Which of 15 films that contain germanium has a work function of 4.2 eV, within 0.1 eV? I calculate the work function candidate by candidate with PBE in Quantum ESPRESSO.

Earlier calculations give the following mean nearest-neighbour distance for the candidates.

| candidate | crystal structure | film | mean nearest-neighbour distance (Å) |
|---|---|---|---|
| TaW2Si2Ge(010) | – | 8 Å, Ta at the surface | 2.672 |
| CoAuGe2(100) | Pmn2_1 | 7.3 Å | 2.384 |
| Pt3Ge2(100) | Cmcm | 7.1 Å | 2.509 |
| NiPtSiGe(010) | P2_1/m | 7.1 Å | 2.322 |
| Rh3SiGe2(100) | – | 9 Å, Si at the surface | 2.415 |
| Si2GeC(11-20) | P3m1 | 8.7 Å | 2.068 |
| NiPdGe2(100) | Pmn2_1 | 7.1 Å | 2.393 |
| ScTaGe4(110) | F222 | 6.7 Å | 2.592 |
| TiSiGe(001) | C2/c | 4.4 Å | 2.528 |
| Ta2NbSi3Ge3(001) | C2 | 6.7 Å | 2.625 |
| W2Si3Ge(010) | Amm2 | 4.6 Å | 2.572 |
| Ni2SiGe(010) | P2_1/m | 5.1 Å | 2.280 |
| ZrGe(010) | Pnma | 7.9 Å | 2.655 |
| NbGe2(0001) | P6_222 | 4.5 Å | 2.640 |
| WSiGe(100) | I4mm | 4.9 Å | 2.524 |

Among films that contain germanium, a larger mean nearest-neighbour distance has mostly gone with a smaller work function in earlier results. I let this guide my choice.

For the first candidate, ZrGe(010), the result is 3.5 eV.

Too low. The next candidate has a smaller mean nearest-neighbour distance: CoAuGe2(100) (2.384 Å). The result is 4.5 eV.

I estimate with a straight line through the last two results that the target lies at a mean nearest-neighbour distance of about 2.465 Å. The nearest remaining candidate, Pt3Ge2(100) (2.509 Å), gives 4.8 eV.

The result for Pt3Ge2(100) moved away from the target, against the rule of thumb. The mean nearest-neighbour distance is clearly not all that counts. I continue the search. Since the result exceeds the target, I choose NbGe2(0001), with a larger mean nearest-neighbour distance of 2.640 Å. It yields 4.3 eV.

With this crystal the target is met, and I end the search after four runs.